### Screening crystals that contain germanium by volume per atom

Which crystal, of 12 crystals that contain germanium, reaches a volume per atom of 23.6 Å³, within 0.6 Å³? Candidates are calculated singly with rVV10 in the unnamed code. Each candidate's mean atomic mass, known beforehand, is given below.

```
candidate            mean atomic mass (u)
HgGeSe2 (P-6m2)                       108
Ge5C7 (P3m1)                           37
InGeBi3Se7 (P3m1)                     114
GeSn5C4 (P3m1)                         71
GaGe2SbTeSe4 (P3m1)                    87
GaGe2SbTe4Se (P3m1)                   103
Ge4SnTe4S (R3m)                        95
Ge3SnTeSe3 (Pm)                        88
Ge2Sb2Te5 (P-3m1)                     114
SnGeSiC (R3m)                          58
GeSn3C2 (P3m1)                         75
Ge3Sn5Te4 (Cm)                        110
```

For crystals that contain germanium, earlier results link a higher mean atomic mass to a larger volume per atom in most cases, which helps pick the next candidate. The first candidate is Ge3SnTeSe3, with a volume per atom of 27.3 Å³. The result exceeds the target, so a crystal with a lower mean atomic mass follows. GeSn3C2, with 75 u, gives 20.8 Å³. A straight line through the last two results puts the target at a mean atomic mass of about 81 u. GaGe2SbTeSe4 comes nearest among those left, at 87 u, and gives 25.9 Å³. After three runs, no match has been found. The results and the guiding rule place the mean atomic mass of the wanted crystal between 75 u and 87 u, but no untried candidate lies in that interval. The nearest value came from GaGe2SbTeSe4: 25.9 Å³.